At which strain along [001] under uniaxial stress does the density of Hf5C2N3 (I4/mmm) reach 13.031 g/cm³, within 0.020 g/cm³? Calculations with PET-OMat-S in UPET answer this. The choice of setting is limited to -2.4, -1.2, 0, +1.2 and +2.4 %.

First run: 0 %. Result: 13.241 g/cm³.
So far the value is too high. Since stretching a crystal usually lowers its density, we move to +2.4 %. The result is 13.030 g/cm³.
The value lies within the tolerance, so we stop.
Interpolation between the runs puts exactly 13.031 g/cm³ at about +2.39 %.